# Debye temperature across crystals that contain lithium: a targeted search

With MACE-MPA-0 in MACE, 11 crystals that contain lithium are calculated one at a time until a Debye temperature within 20.00 K of 208.71 K is found.

The candidates with their known mean atomic mass are as follows.

| candidate | structure | mean atomic mass (u) |
|---|---|---|
| LiBS2 | I-42d | 20 |
| LiCo6B4 | P-6m2 | 37 |
| Li4SnO4 | P-1 | 23 |
| LiCuAg6O4 | I222 | 65 |
| Li4I3Br | Pm-3m | 61 |
| Li8IrO6 | P6_3cm | 23 |
| Li5TiAs2N | P4/mmm | 27 |
| LiBiO3 | R-3c | 53 |
| Li2TaAsO6 | R3 | 37 |
| Li2ZrN2 | P-3m1 | 27 |
| Na3LiI4 | P-43m | 73 |

Within crystals that contain lithium, the mean atomic mass and the Debye temperature have so far tended to move in opposite directions, those with a higher mean atomic mass mostly having a lower Debye temperature. This informs the selection.

The calculation of Li2TaAsO6, as first candidate, yields 648.98 K. Since the value lies above the target, Na3LiI4 is chosen for its higher mean atomic mass of 73 u. Its result is 91.77 K. Linear estimate from the last two results: a mean atomic mass of about 65 u. The closest candidate left is LiCuAg6O4, at 65 u, which gives 222.59 K. This is the crystal that was sought, and the search ends.